## Finding the pressure that gives Al7Co2Cu3Ru2 (P4mm) a chosen change in volume per atom

The task is to find the pressure at which Al7Co2Cu3Ru2 (P4mm) has a change in volume per atom of -3.7 %, within 0.2 %, using PET-OMat-S in UPET. Calculations are available only at 3, 6, 9 and 12 GPa.

A first run at 9 GPa yields -5.2 %. A second run is needed to find the direction, as the value is too low. At 6 GPa it gives -3.6 %. This is within the tolerance, so the search ends after two runs.